For InP (zinc blende), the share of P replaced by Sb was sought at which the Young's modulus equalled 63.2 GPa to within 2.0 GPa. All runs used PBEsol in VASP. Only the settings 0, 25, 50, 75 and 100 % were available for runs.

The first run, at 75 %, gave 58.1 GPa. Too low. A further run at 100 % was made to establish the direction and returned 52.5 GPa.

The last two runs, joined by a straight line, indicated about 52 %. At 50 %, the closest available, the result was 63.8 GPa. At 50 %, the value of 63.8 GPa was within tolerance, and the search ended after three runs.